At which biaxial strain in the (11-20) plane does GaP (wurtzite) attain a minimum direct gap of 0.723 eV within 0.030 eV? I address this question with PBE+D3(BJ) in GPAW 26.7.0. For this question I was limited to 0, +1.5, +3 and +4.5 %.

A first calculation at 0 % results in 1.363 eV.

I began at an extreme of the setting range and obtained a value above the target. That left settings on one side only, and I continued with +3 %, which yielded 1.074 eV.

I continue in the same direction to +4.5 %, as the previous step was too short. It gives 0.741 eV.

I reach the target at +4.5 % with 0.741 eV, after three runs in total.